**Tuning the strain normal to the plane of GeC (P6_3mc) through the biaxial strain in the (0001) plane**

We now ask at which biaxial strain in the (0001) plane the strain normal to the plane of GeC (P6_3mc) reaches -0.7 %, to within 0.1 %, and we answer this with calculations using MACE-MPA-0 in MACE 0.3.16. The calculations, however, can be carried out only at -2, -1, +1 and +2 %, so any answer has to come from among these settings.

Our first run is made at -2 % and returns 0.8 %. We know that a crystal that is stretched in a plane usually gets thinner across it. With the current value too high, this points us toward -1 %, and the run there gives 0.4 %. Fitting a straight line to the last two points, we expect the target at about +1.8 %, so the next run is at +2 %, the nearest available setting. It yields -0.7 %. That falls within the tolerance, so no further runs are needed, and the search is complete after three runs.

To summarise the procedure, the table lists every run described so far, in the sequence in which it was performed.

| strain (%) | normal strain (%) |
|---|---|
| -2 | 0.8 |
| -1 | 0.4 |
| 2 | -0.7 |